At which strain along [100] under uniaxial stress does the transverse strain of FeCo3Ni3Ru (P-4m2) reach -0.34 %, within 0.07 %? Calculations with PBE in VASP answer this. Runs are available only at -2, -1, +1 and +2 %.

At -1 %, the first result is 0.38 %. So far the value was too high. The next setting, +2 %, lies on the side indicated by the fact that a crystal that is stretched in one direction usually shrinks across it. Its result was -0.69 %. A linear estimate from the last two results puts the target near +1.0 %. The closest setting is +1 %, which gives -0.35 %. This is within the tolerance. The search ends after three runs.

The runs described above are collected below in chronological order.

| strain (%) | transverse strain (%) |
|---|---|
| -1 | 0.38 |
| 2 | -0.69 |
| 1 | -0.35 |